### Searching crystals of space group P3m1 that contain carbon for a chosen density

This search goes through 12 crystals of space group P3m1 that contain carbon to find one whose density is 11.115 g/cm³, within 0.400 g/cm³. Candidates are run one at a time with PET-OMAD-S in UPET.

We already have the mean atomic mass for all candidates, as listed here.

| candidate | mean atomic mass (u) |
|---|---|
| Ta2VSi3C6 | 47.4 |
| Ti3Ta2Nb3C4 | 69.4 |
| TaSi3Ge3C | 61.9 |
| Ti3Al2W3C4 | 66.4 |
| ZrSiGeC | 51.0 |
| Si3Ge3SnC | 54.1 |
| ZrSi2SnC2 | 48.4 |
| Ta4NbWC6 | 89.4 |
| HfTaWC3 | 96.6 |
| GeSnC | 67.8 |
| TaNbC2 | 74.5 |
| Ge4PbC3 | 66.7 |

The search is guided by a trend seen in earlier results for crystals of space group P3m1 that contain carbon. Those with a higher mean atomic mass mostly also have a higher density.

We start with ZrSiGeC, which gives 4.671 g/cm³. Too low, so we choose a higher mean atomic mass. The next candidate is TaNbC2 (74.5 u), which gives 11.253 g/cm³. Its result is within the tolerance, so the search stops here with this crystal as the answer.